**Screening crystals of three elements by Young's modulus**

Find one of 12 crystals of three elements whose Young's modulus is 126 GPa, within 8 GPa. You compute the candidates one after another using rigid-ion Morse in LAMMPS. Earlier calculations give the volume per atom for every candidate. We collect these values in the following table.

```
candidate,volume per atom (Å³)
MnZn5O6 (P3m1),11.97
Ca2GeO4 (P2_1/c),14.46
MgZn3O4 (P4/mmm),9.17
CaZn5O6 (P31m),12.52
SrCaO2 (P4/nmm),15.32
SrZrO3 (Pnma),14.03
Sr6GeO8 (Fm-3m),16.98
ZrGeO4 (P-42_1m),11.05
MgZn2O3 (P3m1),11.80
Ca3ZnO4 (R-3m),12.45
Mg4CoO5 (Immm),9.53
SrMg3O4 (Pm-3m),11.98
```

The choice follows a trend from earlier results for crystals of three elements. Where the volume per atom is larger, the Young's modulus is mostly lower.

1. The search begins with ZrGeO4. The calculation yields a Young's modulus of 358 GPa.
2. The value is too high. Next is Sr6GeO8, whose volume per atom of 16.98 Å³ is larger, and the result is 114 GPa.
3. That is too low, so the next candidate has a smaller volume per atom: SrCaO2, with 15.32 Å³. It gives 128 GPa.

The value is close enough to 126 GPa, so this crystal is the answer.